Searching crystals of space group P4/mmm for a wanted formation energy

To find which of 8 crystals of space group P4/mmm comes within 0.1000 eV/atom of a formation energy of -1.0957 eV/atom, I ran PBEsol in VASP for one candidate at a time.

Below is the mean nearest-neighbour distance of each candidate, taken from earlier calculations.

```
candidate	mean nearest-neighbour distance (Å)
NiW	2.63
Cs2BaV4O12	1.90
Sr3Zr2SnO9	2.22
ZnHgTeS	2.73
Al2PBr	2.85
Fe3Pd4Pt	2.66
CuAu	2.67
ZrZn4Sb2P2	2.51
```

Among crystals of space group P4/mmm, a larger mean nearest-neighbour distance has mostly gone with a higher formation energy in earlier results. That guided the choice here.

The search begins with CuAu, whose formation energy is -0.0662 eV/atom. Since the value is too high, the next choice is ZrZn4Sb2P2, whose mean nearest-neighbour distance is smaller at 2.51 Å. The result is -0.1677 eV/atom. That is too high, so the next candidate has a smaller mean nearest-neighbour distance: Sr3Zr2SnO9, at 2.22 Å. It gives -3.0178 eV/atom. The search is done and did not find the crystal. Judging from the rule and the three runs made, it should have a mean nearest-neighbour distance between 2.22 Å and 2.51 Å, and none of the candidates not yet tried lies between those values. Of what was computed, ZrZn4Sb2P2 came closest at -0.1677 eV/atom.